For Mg4Te3Se (P3m1), the density depends on the biaxial strain in the (0001) plane. The aim is to find the setting that gives 3.61 g/cm³ within a tolerance of 0.01 g/cm³, and vdW-DF-cx calculations in SIESTA 5.4.2 are used for this. Calculations can be carried out at the following settings only: -0.75, 0, +0.75 and +1.5 %.

First, the calculation is carried out at +0.75 %. The result is 3.58 g/cm³.

It is known that stretching a crystal usually lowers its density. With the current value too low, the setting is therefore moved to 0 %, and 3.61 g/cm³ is obtained. With 3.61 g/cm³ at 0 %, the result lies within the tolerance, and the search is ended after two runs.